We want to find, among 11 crystals of two elements, one whose mean nearest-neighbour distance is 2.1568 Å to within 0.0300 Å. Each candidate is calculated in turn with PBE in Quantum ESPRESSO.

For guidance, the table below gives the known mean atomic mass of each candidate.

\begin{tabular}{lr}
\hline
candidate & mean atomic mass (u) \\
\hline
Y2O3 (R-3m) & 45 \\
LaBr3 (P6\_3/m) & 95 \\
CuIr2 (I4/mcm) & 149 \\
Hf2Nb3 (Fmmm) & 127 \\
PdSi (P4/nmm) & 67 \\
HfTi3 (Pmmm) & 81 \\
SrPd2 (cubic Laves) & 100 \\
Ni3S2 (R32) & 48 \\
MoN (P6\_3/mmc) & 55 \\
Ta2Ge (CdI2 type) & 145 \\
MoAs (NiAs type) & 85 \\
\hline
\end{tabular}

Among crystals of two elements, a higher mean atomic mass has mostly gone together with a larger mean nearest-neighbour distance in earlier results. We use this to choose the next candidate.

For Hf2Nb3, the first candidate, the calculation yields 2.8346 Å. Because the result is too high, we choose MoN next, whose mean atomic mass of 55 u is lower. Its value is 2.1636 Å. This is the crystal we were looking for, so the search ends here, after two runs.